## Setting the biaxial strain in the (001) plane for a target minimum direct gap in AlInCdO4 (Imma)

Calculations with PBE in VASP 6.6.1 are used to find the biaxial strain in the (001) plane at which the minimum direct gap of AlInCdO4 (Imma) comes to 1.230 eV, within 0.010 eV. The available runs cover 0, +1.5, +3 and +4.5 % and nothing in between.

A first run at 0 % returns 1.420 eV. An extreme setting was tried first, and the result was too high. The settings on the far side of it do not exist, so the search turns to +3 %. This run gives 1.234 eV. With the target reached within the tolerance, no further runs are needed. In total the search took two runs.